For ZrHfTiPb3O9 (P3m1), we look for the biaxial strain in the (0001) plane at which the mean nearest-neighbour distance comes to 2.0757 Å, allowing 0.0006 Å either way. We use r2SCAN in GPAW for each calculation. The available settings are -1, 0, +1 and +2 %, and runs can only be done at these values.

We start at 0 % and get 2.0711 Å.

The current result is too low. We can use what we know, namely that stretching a crystal usually moves its atoms apart, to pick +1 % as the next setting. It gives 2.0753 Å.

We have hit the target of 2.0757 Å closely enough, so no more runs are needed. In total the search took two runs.